# Search over biaxial strain in the (110) plane for a chosen volume per atom of ZrC (rock salt)

For ZrC (rock salt), the biaxial strain in the (110) plane that gives a volume per atom of 13.042 Å³, within 0.020 Å³, is sought with PBEsol calculations in VASP 6.6.1. Only the settings 0, +0.8, +1.6 and +2.4 % are available for runs.

Run one: 0 %, with 12.745 Å³. The current value is too low. As stretching a crystal usually gives it more volume, the search steps to +0.8 % and obtains 12.895 Å³. On a straight line through the last two points, the target lies at about +1.58 %. A run at the nearest setting, +1.6 %, gives 13.047 Å³. The result lies within tolerance, and the search is complete after three runs.